For Cs2PtC2 (P-3m1), we seek the biaxial strain in the (10-10) plane that brings the band gap to 1.25 eV, allowing a deviation of 0.01 eV. The values come from VASP 6.6.1 calculations with r2SCAN. Calculations are available at -2.25, -1.5, -0.75 and 0 % and at no other settings.

We begin at 0 %, where the calculation yields 1.33 eV.
The first run was placed at one end of the range of settings, and its result came out too high. Only settings on one side are left to try, so the search moves to -0.75 %, which gives 1.25 eV.
Here the result agrees with the target of 1.25 eV to within the tolerance, and the search closes after two runs.